Which strain along [0001] under uniaxial stress brings the density of Ga5InAs6 (P3m1) to 5.43 g/cm³, within 0.01 g/cm³, can be answered with PBEsol calculations in the unnamed plane-wave code, and that is what was done here. Keep in mind that the available settings are limited to -3, -2, -1 and 0 %.

At 0 %, the first result is 5.36 g/cm³.

At this point the result is too low. We know that stretching a crystal usually lowers its density, so the search moves to -2 %, and that run gives 5.43 g/cm³. This is close enough to the target of 5.43 g/cm³, and the search ends after two runs.